This workflow searches for the pressure that brings the effective hole mass of Na3SbS4 (I-43m) to 0.906 mₑ (tolerance 0.004 mₑ). Each run is a PBEsol+D3(BJ) calculation in SIESTA 5.4.2. Structural relaxation was carried out separately, using r2SCAN, before the properties were calculated. The permitted settings are fixed at 0, 0.5, 1 and 2 GPa, and no other values can be requested.

At 2 GPa, the initial run yields 0.848 mₑ. With the first run at the limit of the range giving too low a value, the remaining settings all lie on one side of it. Of these, 1 GPa is taken next. The result is 0.904 mₑ. This meets the target of 0.906 mₑ within the tolerance, which concludes the search.